The workflow varies the biaxial strain in the (001) plane for MgZn6CdO8 (Cm). It stops when the calculated volume per atom is within 0.01 Å³ of 12.90 Å³. All runs use MACE-MPA-0 in MACE. Runs are possible only at the following settings: -0.5, 0, +0.5 and +1 %.

Run one uses 0 %. It yields 12.88 Å³. The value so far is too low. Since stretching a crystal usually gives it more volume, the next setting is taken from the side this points to. That setting is +0.5 %. It gives 12.94 Å³. The target of 12.90 Å³ lies between the results for 0 % and +0.5 %. These two settings are neighbours in the available range. Neither result is within the tolerance. The closest is 0 %, with 12.88 Å³. A straight line between the two results reaches the target at about +0.17 %.